Which of 12 crystals that contain silicon has a longitudinal speed of sound of 5.757 km/s within 0.100 km/s? To answer this, candidates were calculated one after another using PET-OMAD-S as implemented in UPET. The following table lists, for each candidate, the mean nearest-neighbour distance established in earlier calculations.

| candidate | structure | mean nearest-neighbour distance (Å) |
|---|---|---|
| Si3GeC2 | I-4m2 | 1.99 |
| Ti7TaSi8 | Pmmm | 2.60 |
| VW2Si3 | Cm | 2.47 |
| TaSiC2 | P6_3mc | 1.96 |
| SrSi2 | R-3m | 2.70 |
| SiGe2Pb | I-42d | 2.49 |
| SiGe | Imm2 | 2.38 |
| Si3Ge2SnC2 | Cmm2 | 2.08 |
| WSiC2 | Pm | 1.92 |
| TaAlSiC | R3m | 2.24 |
| Ti2SiGe | Immm | 2.60 |
| MoSiN2 | R-3m | 2.00 |

The choice of the next candidate draws on earlier results for crystals that contain silicon, in which a larger mean nearest-neighbour distance was mostly accompanied by a lower longitudinal speed of sound.

We began with Ti7TaSi8, obtaining a longitudinal speed of sound of 6.167 km/s. This is too high, so a crystal with a larger mean nearest-neighbour distance was chosen next: SrSi2, with a mean nearest-neighbour distance of 2.70 Å. It gives 5.737 km/s. The search thus ends with this crystal, whose value agrees with the target of 5.757 km/s within the tolerance.